We seek, among 12 crystals of space group Cc, a crystal whose band gap is 2.344 eV to within 0.100 eV. Each candidate is calculated in turn using PBEsol in Quantum ESPRESSO.

The mean atomic mass is already known for each candidate:

```
candidate   mean atomic mass (u)
Si2CSO                      23.2
YAlGaN3                     37.9
In3AsP2                     80.2
SrLa2P2Cl2                  71.2
Na4FeO3                     24.5
ScAlGaN3                    30.6
GeSeS                       61.2
Cu2SnS3                     57.0
Al3As2P                     43.6
Ga3AlN4                     36.5
AlGa2As3                    65.2
Al3GaP4                     34.3
```

Earlier results for crystals of space group Cc show that those with a higher mean atomic mass mostly have a smaller band gap. This guides the choice of the next candidate.

For ScAlGaN3, the first candidate, the calculation gives 3.111 eV. The value exceeds the target, so the choice moves to a higher mean atomic mass. Al3As2P (43.6 u) gives 1.337 eV. From the last two results, a linear estimate gives a mean atomic mass of roughly 36.2 u. Among the candidates left, Ga3AlN4 is nearest with 36.5 u. The result is 2.414 eV. This is the required crystal. The search took three runs.